Using HSE06 in the unnamed plane-wave code, the substitution energy of 16 gold-doped crystals is calculated one at a time until one comes to 4.864 eV, within 0.500 eV.

We already have the distance to the site's neighbours of each candidate from earlier calculations. I have listed them here:

```
candidate    crystal structure                      defect  mean distance to neighbours (Å)
Pt2Si                     P31m  Au-doped, cell of 27 atoms                            2.821
AlPt3                   P4/mbm  Au-doped, cell of 32 atoms                            2.841
Pd2Si                    P-62m  Au-doped, cell of 27 atoms                            2.520
AlRu                 CsCl type  Au-doped, cell of 32 atoms                            2.595
PtSn2                 fluorite  Au-doped, cell of 24 atoms                            2.869
Ca3Ag3SbAs2              P-62m  Au-doped, cell of 54 atoms                            3.184
AgPt3               Cu3Au type  Au-doped, cell of 32 atoms                            2.826
CuSn                 NiAs type  Au-doped, cell of 32 atoms                            2.761
Ag2SiTe3                Cmc2_1  Au-doped, cell of 36 atoms                            2.756
Cu3Pd               Cu3Au type  Au-doped, cell of 32 atoms                            2.651
TaPd3                   I4/mmm  Au-doped, cell of 36 atoms                            2.800
MnNiHO3                 Cmc2_1  Au-doped, cell of 24 atoms                            2.146
TiO2                  I4_1/amd  Au-doped, cell of 30 atoms                            2.036
MgHgS2                      Cm  Au-doped, cell of 32 atoms                            2.532
LiTaO3                     R3c  Au-doped, cell of 70 atoms                            1.980
In2Ag                   I4/mcm  Au-doped, cell of 24 atoms                            2.939
```

For gold-doped crystals, earlier results suggest that the distance to the site's neighbours and the substitution energy mostly move in opposite directions: a larger distance to the site's neighbours tends to mean a lower substitution energy. I chose the candidates with this in mind.

The first calculation, for Au-doped MgHgS2, gave 4.254 eV. Since the result is below the target, I moved to a smaller distance to the site's neighbours and took Au-doped Pd2Si (2.520 Å), which gave 1.370 eV. With Au-doped Pd2Si, the result went the wrong way, which shows that the distance to the site's neighbours doesn't decide everything. I continued the search. Since the result is below the target, I moved to a smaller distance to the site's neighbours and took Au-doped MnNiHO3 (2.146 Å), which gave 5.061 eV. That matches the target of 4.864 eV within the tolerance, so this is the crystal I was looking for. It took three runs to find it.